Screening crystals of space group P-3m1 for a chosen longitudinal speed of sound

The question is which of 14 crystals of space group P-3m1 has a longitudinal speed of sound of 4.179 km/s, within 0.100 km/s. The longitudinal speed of sound is calculated for one candidate at a time with MACE-MPA-0 in MACE. For each candidate, the mean nearest-neighbour distance is known from previous calculations and is shown below.

| candidate | mean nearest-neighbour distance (Å) |
|---|---|
| ZnCu2SnO4 | 1.91 |
| Ni3AuSn2 | 2.62 |
| Ni5Pd | 2.49 |
| BaSr2Ti3O9 | 2.14 |
| AlGa2InO6 | 1.98 |
| ScGa3O6 | 1.98 |
| ScGa2InO6 | 2.00 |
| ZrNbC2 | 2.32 |
| LaY2N3 | 2.50 |
| HfTa2N3 | 2.22 |
| Ta3Nb3B4C2 | 2.28 |
| In2AgAu2 | 2.83 |
| Li2Mg3Au | 2.80 |
| VMo3N4 | 2.15 |

Among crystals of space group P-3m1, earlier results indicate that a larger mean nearest-neighbour distance usually goes with a lower longitudinal speed of sound. That trend is used to guide the search.

The search begins with ZnCu2SnO4, for which the longitudinal speed of sound is 5.214 km/s.

As the result lies above the target, the search continues with BaSr2Ti3O9, where the mean nearest-neighbour distance is larger at 2.14 Å, and obtains 7.725 km/s.

This is a step away from the target for BaSr2Ti3O9, which the rule of thumb did not predict, so the mean nearest-neighbour distance is not the whole story. The search continues with the remaining candidates. As the result lies above the target, the search continues with Li2Mg3Au, where the mean nearest-neighbour distance is larger at 2.80 Å, and obtains 4.158 km/s.

This is the crystal we were looking for, so the search stops here.